Find the biaxial strain in the (010) plane at which Zr2ZnNiGe2 (Immm) has a volume per atom of 16.230 Å³, within 0.020 Å³. The runs use PET-MAD-S 1.6 in UPET 0.3.1. The available settings are limited to -2.4, -1.6, -0.8 and 0 %.

A first run at 0 % yields 16.384 Å³. So far the result is too high, and stretching a crystal usually gives it more volume. This points to -0.8 %, which gives 16.216 Å³. This is within the tolerance, and the search stops here, after two runs.